The goal is to find, among 10 crystals that contain phosphorus, a crystal with a shear modulus of 26.28 GPa. A deviation of 2.00 GPa is accepted. The shear modulus of each candidate is computed separately with PET-OMat-S in UPET.

Earlier calculations give the volume per atom for every candidate. The following table lists them.

```
candidate   structure  volume per atom (Å³)
Hf2Ni8As3P       Amm2                13.004
Ca6AsPN2       P4/mmm                21.375
Ni3Ag2P          R-3m                13.122
In4As3P         I-42m                28.826
Al6Sb3As2P       P3m1                26.289
In4SbP2N         Pmm2                25.337
Al7InP8         P-3m1                16.907
TaCr2WP4         Amm2                13.815
In5AsP3N           Cm                24.568
TaNbP2         P4/mmm                16.328
```

Earlier results indicate a rule for crystals that contain phosphorus. Those with a larger volume per atom mostly show a lower shear modulus. The search relies on this rule.

The calculation for Hf2Ni8As3P comes first. It yields 65.77 GPa. The result exceeds the target. So we choose Ca6AsPN2, whose volume per atom is larger at 21.375 Å³. Its result is 53.28 GPa. Too high, so we move to a larger volume per atom. The candidate is Al6Sb3As2P, at 26.289 Å³. The calculation yields 32.26 GPa. From a linear estimate through the last two points, the target lies at a volume per atom of about 27.687 Å³. In4As3P, at 28.826 Å³, comes closest and returns 27.56 GPa. This crystal fulfils the target of 26.28 GPa. The search is complete.